**Search over strain along [001] under uniaxial stress for a set minimum direct gap in ZnF2 (rutile)**

For ZnF2 (rutile), at which strain along [001] under uniaxial stress does the minimum direct gap come to 5.952 eV within 0.009 eV? This is settled by HSE06@PBE calculations in GPAW. Before these calculations, all structures were relaxed with PBE. For reference, the available settings are -3, -1.5, 0, +1.5 and +3 %, and no others.

First run at 0 %: 5.998 eV. As the value is too high and a single run gives no direction, the next run is at +1.5 %. It comes out at 5.955 eV. That is near enough to 5.952 eV. Search finished after two runs.